A worked example: screening films that contain indium by ionisation energy

Here we search among 14 films that contain indium for an ionisation energy of 4.75 eV. A result within 0.06 eV counts as a match. We calculate the candidates one after another with PBE+D3 in SIESTA. The crystal structures used here were relaxed beforehand with a different method, PBEsol.

The table below lists the band gap of each candidate, known from earlier calculations.

\begin{tabular}{lrrr}
\hline
candidate & crystal structure & film & band gap (eV) \\
\hline
AlGaInSb3(11-20) & P3m1 & 4.4 Å & 1.257 \\
GaIn3P4(11-20) & R3m & 10.2 Å & 1.088 \\
InAlN2(11-20) & P3m1 & 9.9 Å & 1.141 \\
GaIn2As2P(010) & Imm2 & 8.3 Å & 0.984 \\
In5SbAs4(100) & I-4m2 & 6.6 Å & 0.241 \\
AlGaInN3(001) & P2\_1 & 9.8 Å & 1.738 \\
Al2Ga2InP5(100) & Imm2 & 7.8 Å & 1.114 \\
AlInCdO4(11-20) & R3m & 6.6 Å & 1.354 \\
Al2GaInSb4(010) & Cm & 8.8 Å & 0.747 \\
In5Sb2P3(100) & I-4m2 & 8.7 Å & 0.773 \\
Cs2InAgF6(110) & Fm-3m & 12.7 Å & 2.262 \\
Ga5InP6(010) & Cm & 17.5 Å & 1.030 \\
AlInO3(10-10) & P6\_3/mmc & 5.6 Å & 1.565 \\
In5BiSb4(11-20) & R3m & 4.6 Å & 1.115 \\
\hline
\end{tabular}

When we choose among the candidates, a pattern from earlier results helps. In films that contain indium, those with a larger band gap mostly also have a higher ionisation energy.

We begin the search with Cs2InAgF6(110). The result is 5.79 eV.

To bring the value down, a crystal with a smaller band gap is needed. AlGaInSb3(11-20), with a band gap of 1.257 eV, gives 4.77 eV.

That is within the tolerance, which means we have found the crystal we wanted.